# Adjusting pressure to reach a specified minimum direct gap in GaP (zinc blende)

For GaP (zinc blende), the pressure is varied until the minimum direct gap comes to 1.999 eV, within 0.009 eV. The calculations use PBEsol in VASP. The available settings are 0, 0.5, 1 and 2 GPa, and runs at any other setting are not possible.

Run 1, at 0 GPa: 1.820 eV. Too low at the extreme setting, so the next run moves inward. At 1 GPa the result is 1.913 eV.

The last two results, joined by a straight line, reach the target at about 1.92 GPa. At 2 GPa, the nearest available setting, the result is 2.004 eV. This meets the target: 2 GPa gives 2.004 eV.